**Finding the pressure that gives GaIn3As4 (Amm2) a chosen lattice parameter c**

Using MACE-MPA-0 in MACE, we look for the pressure that brings the lattice parameter c of GaIn3As4 (Amm2) to 12.069 Å, within 0.020 Å. The runs are restricted to 0, 2, 4, 6 and 8 GPa. No other settings can be used.

A first calculation at 6 GPa yields 11.853 Å. The current value is too low. It is known that pressure usually shortens the lattice parameters, so 4 GPa is the sensible next step. The run at 4 GPa gives 11.949 Å. From a straight line through the last two runs, the target should lie near 1.5 GPa. A run at 2 GPa, the nearest setting on offer, gives 12.065 Å. The result lies within the tolerance, which ends the search after three runs.

The runs mentioned on this page are tabulated below in the sequence they were done.

| pressure (GPa) | c (Å) |
|---|---|
| 6 | 11.853 |
| 4 | 11.949 |
| 2 | 12.065 |